# Finding the biaxial strain in the (100) plane that gives WMo6C7 (Cm) a target volume per atom

We look for the biaxial strain in the (100) plane that brings the volume per atom of WMo6C7 (Cm) to 10.725 Å³, with a tolerance of 0.030 Å³. Each run uses PET-OMat-S in UPET. Only the settings -2, -1, 0, +1 and +2 % are available for runs.

Run one uses 0 % and returns 10.428 Å³.

The current value is too low. From physics we know that stretching a crystal usually gives it more volume, so +2 % is the sensible next choice. It yields 10.722 Å³. This lies within the tolerance, so the search stops.